Finding the biaxial strain in the (010) plane that gives SiGe (Pmma) a chosen density

For SiGe (Pmma), the density depends on the biaxial strain in the (010) plane. We look for the setting that gives 3.80 g/cm³, within 0.01 g/cm³, using MACE-MPA-0 in MACE. The choice is restricted. Runs are possible at 0, +1, +2 and +3 %, and not at values in between.

The first run, at 0 %, gives 3.86 g/cm³. Here the result is too high. Since stretching a crystal usually lowers its density, we can tell where to look rather than guess. The next run uses +2 %, and it yields 3.75 g/cm³. The last two runs define a straight line. It meets the target at about +1.1 %, so we take the nearest setting, +1 %. The result is 3.80 g/cm³. This is within the tolerance of the target, so the search ends after three runs.